Crystals that contain silicon: search for a crystal with the required effective electron mass

Among 13 crystals that contain silicon, a crystal with an effective electron mass of 0.609 mₑ (tolerance 0.050 mₑ) was sought. Each candidate was calculated in turn with PBEsol in VASP. The minimum direct gap of each candidate was already known from earlier calculations and is listed below.

| candidate | minimum direct gap (eV) |
|---|---|
| SiSn3O8 (R-3) | 1.4 |
| Lu2CdSiO6 (R-3) | 3.6 |
| Si4PbC5 (P3m1) | 1.1 |
| MgSiO3 (Pnma) | 5.9 |
| SiGeAs2O (P2_1) | 0.9 |
| Mg4SiSnO8 (I-4) | 2.8 |
| SiCO4 (P6_3) | 6.2 |
| Si3CO8 (C2) | 5.8 |
| Zr3Si2O10 (C2/m) | 2.9 |
| Na2Si2Se5 (Cmcm) | 2.5 |
| TiSi2GeO8 (P3m1) | 4.6 |
| Zn4SiSnO8 (C2/m) | 1.4 |
| SiGeSn2O8 (Cmmm) | 1.4 |

Earlier results for crystals that contain silicon showed that those with a larger minimum direct gap mostly had a larger effective electron mass. This trend was used to choose the next candidate. The initial candidate, MgSiO3, yielded an effective electron mass of 0.433 mₑ. With the result too low, the search moved to a larger minimum direct gap: SiCO4 (6.2 eV), which gave 0.587 mₑ. This crystal matched the requirement, and the search ended after two runs.